We search 12 crystals of space group Pm for a longitudinal speed of sound of 5.33 km/s. The tolerance is 0.20 km/s. Candidates are calculated one at a time with MACE-MPA-0+D3(BJ) in MACE. Earlier calculations give the mean nearest-neighbour distance of each candidate. The table lists these values.

```
candidate	mean nearest-neighbour distance (Å)
Ga3SbAs2	2.485
Na2Sb2Te3Se	2.993
Al3SbAs2	2.477
Zr3Si3N8	1.823
In3SbAs2	2.677
Zn4Te3Se	2.554
MgZn2Sn3O6	2.035
Mg2ZnCd5O8	2.064
MgGa2In2CdO8	2.019
ZnIn6SiN8	2.032
Si3Ge2SnN8	1.776
Al5Ga3In2N10	2.084
```

We know something from earlier results. In crystals of space group Pm, the longitudinal speed of sound is mostly lower when the mean nearest-neighbour distance is larger. The search uses this.

We calculate Na2Sb2Te3Se first. Its longitudinal speed of sound is 3.28 km/s.

Too low. The next choice is Ga3SbAs2, whose mean nearest-neighbour distance is smaller, at 2.485 Å. Its result is 4.33 km/s.

The linear estimate from the last two results is a mean nearest-neighbour distance of about 2.001 Å. Among the remaining candidates, MgGa2In2CdO8 is nearest, with 2.019 Å. The result is 5.84 km/s.

Linear estimate from the last two results: mean nearest-neighbour distance about 2.176 Å. Closest remaining candidate Al5Ga3In2N10 (2.084 Å) gives 8.11 km/s.

Al5Ga3In2N10 did not behave as the rule of thumb predicts. Its result is further from the target. The mean nearest-neighbour distance is only part of the picture. We are above the target. We pick a crystal with a larger mean nearest-neighbour distance. That is Al3SbAs2, with 2.477 Å, and it gives 5.42 km/s.

This is the crystal we were looking for. Its result matches the target, 5.33 km/s.